For Si3Ge3N8 (Pm), the strain along [100] under uniaxial stress giving a band gap of 3.10 eV within 0.01 eV is located with PBE calculations in VASP. Runs exist for -1.5, 0, +1.5 and +3 % and for no other setting.

We start at +3 %, which gives 2.93 eV. The first run, at the limit of the available settings, gave too low a value. Only the settings on one side are left, and 0 % is tried next: 3.08 eV. The step was in the right direction but too short. Going further, to -1.5 %, gives 3.10 eV. This lies within tolerance, so the search stops after three runs.

Below, each run is listed in the order in which it was carried out.

\begin{tabular}{lr}
\hline
strain (\%) & band gap (eV) \\
\hline
3 & 2.93 \\
0 & 3.08 \\
-1.5 & 3.10 \\
\hline
\end{tabular}